### Screening crystals that contain aluminium for a target band gap

This section searches 11 crystals that contain aluminium for a band gap of 1.047 eV, with a tolerance of 0.200 eV. The band gap is calculated for each candidate in turn, with mBJ in VASP. Before these calculations, the structures were relaxed with a different method, LDA. Already available for all candidates is the mean atomic mass, listed here:

```
candidate	mean atomic mass (u)
Sc3Al2InN6 (C2/m)	32.31
Al2O3 (R3m)	20.39
Al5GaN6 (P31m)	24.06
AlGaO3 (R32)	28.94
AlAs (Pa-3)	50.95
Al5InN6 (P-3m1)	27.81
LuAlO3 (R32)	49.99
Al5SbAs2P2 (I-4m2)	46.85
AlAs (wurtzite)	50.95
AlAgO2 (R-3m)	41.71
Al2O3 (C2/m)	20.39
```

Among crystals that contain aluminium, a higher mean atomic mass has mostly gone with a smaller band gap in earlier results, and the search uses this as a guide.

1. Starting with Sc3Al2InN6, the band gap comes out at 2.240 eV.
2. Too high, so AlAgO2 is tried next, with a higher mean atomic mass of 41.71 u. Its result is 2.453 eV.
3. With AlAgO2, the value moved the wrong way despite the rule of thumb, showing that the mean atomic mass alone does not decide the outcome. The search continues from here. Since the value is too high, the search turns to a higher mean atomic mass, choosing LuAlO3 (49.99 u). It gives 6.198 eV.
4. This step, to LuAlO3, went against the rule of thumb and away from the target. The mean atomic mass is therefore not everything, and the search continues. To bring the value down, a crystal with a higher mean atomic mass is chosen: AlAs (Pa-3), at 50.95 u. It gives 1.041 eV.

Since the value is within the tolerance, this crystal is the answer, and no further crystals need to be checked.